# The pressure at which ScSb (rock salt) reaches a target density

This section looks at the density of ScSb (rock salt). We look for the pressure where it equals 6.10 g/cm³, within 0.02 g/cm³. All runs use PBEsol in the unnamed code. The runs are limited to 0, 1.5, 3 and 6 GPa.

The first run is at 3 GPa. It gives 5.89 g/cm³. The result was too low, so the setting had to change. From physics, pressure raises the density. This points to 6 GPa, which gave 6.09 g/cm³. That is close enough to the target of 6.10 g/cm³. The search stops here.